Which of 8 crystals of space group C2 has a longitudinal speed of sound of 4.31 km/s, within 0.08 km/s? The longitudinal speed of sound is calculated with SevenNet-0 in SevenNet 0.13.0, one candidate at a time. Earlier calculations supply the following values of volume per atom:

| candidate | volume per atom (Å³) |
|---|---|
| Li2Ga2TeO3 | 17.969 |
| AlGa3Cd2S8 | 23.590 |
| Li2Ga2TeSe3 | 25.645 |
| Li2Ga2SeS3 | 21.363 |
| Li2Ga2TeS3 | 22.641 |
| YScTaNbO8 | 12.028 |
| Y4TaNb2SbO16 | 12.725 |
| Na3Li2ReO6 | 11.214 |

Earlier results for crystals of space group C2 show that those with a larger volume per atom mostly have lower values of longitudinal speed of sound. This guides the choice. Calculated first, YScTaNbO8 gives 5.99 km/s. The value is too high, so Li2Ga2TeS3 is tried next for its larger volume per atom of 22.641 Å³. It gives 3.98 km/s. A linear estimate from the last two results points to a volume per atom of about 20.899 Å³. The nearest remaining candidate is Li2Ga2SeS3, at 21.363 Å³, which gives 4.35 km/s. This is the crystal that was looked for, and the search ends.